We want the thickness of a film with (110) faces at which LiCl (rock salt) has a mean nearest-neighbour distance of 2.288 Å, to within 0.008 Å. The runs below use PET-OMat-S in UPET. Only the settings 3.6, 7.2, 10.7 and 14.3 Å can be used here, so any value in between has to be judged from these runs.

A first calculation at 7.2 Å returns 2.363 Å. Too high. One run is not enough to know which way to go, so the next run is at 3.6 Å. It gives 2.292 Å. This is acceptably close to the target of 2.288 Å, so the search is complete.